Target: a volume per atom of 14.55 Å³ for PdPt2IrSi4 (Pm), give or take 0.02 Å³. The setting to find is the biaxial strain in the (010) plane. Calculations are done with PBEsol in VASP 6.6.1. The available settings are -1, 0, +1 and +2 %. There are no runs at any other setting.

We start at +1 %. That gives 14.69 Å³. We know that stretching a crystal usually gives it more volume. With the current value too high, that points to -1 %, and the run there gives 14.48 Å³. Draw a straight line through the last two points: it hits the target near -0.3 %. We take 0 %, the closest setting, and get 14.59 Å³. So the target of 14.55 Å³ is bracketed by the neighbours -1 % and 0 %, yet both fall outside the tolerance. That ends the search with no setting found. 0 % is closest, giving 14.59 Å³. On a straight line between the two, the target would sit at about -0.4 %.

For reference, the runs just described, in the order they were carried out:

\begin{tabular}{lr}
\hline
strain (\%) & volume per atom (Å³) \\
\hline
1 & 14.69 \\
-1 & 14.48 \\
0 & 14.59 \\
\hline
\end{tabular}